Calculations with r2SCAN+D3(BJ) in the unnamed code determine the biaxial strain in the (100) plane at which LaYAl2O6 (I-42m) has a band gap of 3.916 eV, to within 0.020 eV. Runs are available only at 0, +1, +2 and +3 %.

The first run, at 0 %, gives 4.185 eV. Run one sat at the edge of the available settings and came out too high. With one side left to search, +2 % is next. Result: 3.986 eV. From a straight line through the two latest results, the target is expected near +2.7 %. At +3 %, the nearest setting available, the result is 3.874 eV. Result: no suitable setting. The target, 3.916 eV, is bracketed by +2 % and +3 %, which are adjacent among the available settings. Neither is within tolerance. The nearest value, 3.874 eV, comes from +3 %. Interpolating linearly gives about +2.6 %.

Runs, in order of execution:

```
strain (%),band gap (eV)
0,4.185
2,3.986
3,3.874
```